# Biaxial strain in the (001) plane and the volume per atom of Mg4ReN4 (P-43m): locating a target value

Find the biaxial strain in the (001) plane for which the volume per atom of Mg4ReN4 (P-43m) equals 12.327 Å³, within 0.050 Å³. The calculations use PBEsol and run in VASP. Only the following settings can be computed: -3, -1.5, 0, +1.5 and +3 %.

At 0 %, the first calculation gives 12.428 Å³. The value so far is too high. We know that stretching a crystal usually gives it more volume. So the next setting is -1.5 %, on the side this points to. It gives 12.179 Å³. The answer is that no available setting works. The target 12.327 Å³ lies between the results of the neighbours -1.5 % and 0 %, and both are outside the tolerance. The closest is 0 %, giving 12.428 Å³. A straight line through the two results reaches the target near -0.6 %.